Using GPAW 26.7.0 with PBEsol+D3(BJ), the band gap was computed candidate by candidate to find which of 12 crystals of space group Cm that contain nitrogen comes to 2.53 eV within 0.10 eV. For every crystal, the structure entering these calculations had first been relaxed with PBEsol.

Already available for all candidates is the mean atomic mass, as listed here.

```
candidate      mean atomic mass (u)
GaIn2As2N                     77.20
AlGaInN3                      42.26
AlIn2N3                       49.77
Al3Ga2InN6                    34.94
Ga3AlN4                       36.52
AlGa5P4N2                     43.96
Al7GaN8                       23.17
Ga5InN6                       45.62
GaAlN2                        31.18
Al3Ga2In3P3N5                 45.49
Al3Ga2In3N8                   42.31
AlGa2N3                       34.74
```

Earlier results for crystals of space group Cm that contain nitrogen show that those with a higher mean atomic mass mostly have a smaller band gap. This trend guided the choice of candidates. The search opens with GaIn2As2N, whose band gap comes out at 0.00 eV. Since the value is below the target, the next choice is AlIn2N3, whose mean atomic mass is lower at 49.77 u. The result is 0.58 eV. Below target. Next is GaAlN2, chosen for its lower mean atomic mass (31.18 u), with the result 2.99 eV. A straight line through the last two results puts the target at a mean atomic mass of about 34.73 u. Of the remaining candidates, AlGa2N3 comes nearest (34.74 u) and gives 2.49 eV. Because this result lies within the tolerance, this crystal is the one sought, identified after four runs.